We sought the biaxial strain in the (100) plane at which the mean nearest-neighbour distance of Si2GeSnO8 (Cmm2) reaches 1.812 Å, within 0.001 Å, using PBEsol calculations in VASP. Runs are available at -1.6, -0.8, 0, +0.8 and +1.6 % and at no other settings.

At 0 %, the calculated value is 1.819 Å.

The current value is too high. As stretching a crystal usually moves its atoms apart, the appropriate next setting is -0.8 %, and this yields 1.812 Å.

This lies within the tolerance, and the search ends here.